Crystals of space group P3m1: selection by mean nearest-neighbour distance

Target: a mean nearest-neighbour distance of 2.362 Å, within 0.009 Å, among 8 crystals of space group P3m1. Each candidate is calculated separately with LDA in SIESTA. The following table gives the mean atomic mass, known beforehand, for every candidate.

```
candidate     mean atomic mass (u)
ZnCd2SeS2                     72.2
TaSeS                         97.3
ZnPbSeS                       95.9
ZrSn2Te3SeS2                  94.9
TaMoSe2S2                     83.2
AlInP2                        50.9
TaMoTe2Se2                   115.0
MgZn2CdS4                     49.5
```

Among crystals of space group P3m1, a higher mean atomic mass mostly goes with a larger mean nearest-neighbour distance, according to earlier results. The choice of the next candidate follows this trend.

1. Starting with TaMoTe2Se2 gives 2.621 Å.
2. Too high. Moving to a lower mean atomic mass, ZnCd2SeS2 (72.2 u) is calculated next and gives 2.423 Å.
3. The result is too high. AlInP2, with a lower mean atomic mass of 50.9 u, follows and gives 2.405 Å.
4. Above target, so the next choice is MgZn2CdS4, with a lower mean atomic mass of 49.5 u. It yields 2.357 Å.

This meets the target within the tolerance, and the search among the crystals ends here.